Using PBE in VASP, I searched for the strain along [11-20] under uniaxial stress at which CdHgSeS (P3m1) has a transverse strain of -0.56 %, to within 0.05 %. The available runs cover -1.5, -0.75, +0.75 and +1.5 % and nothing in between.

I start at +0.75 % and get -0.27 %.

At this point the value was too high, and it is known that a crystal that is stretched in one direction usually shrinks across it. Following that, I tried +1.5 %, which gave -0.54 %. That is close enough, so no further runs were needed.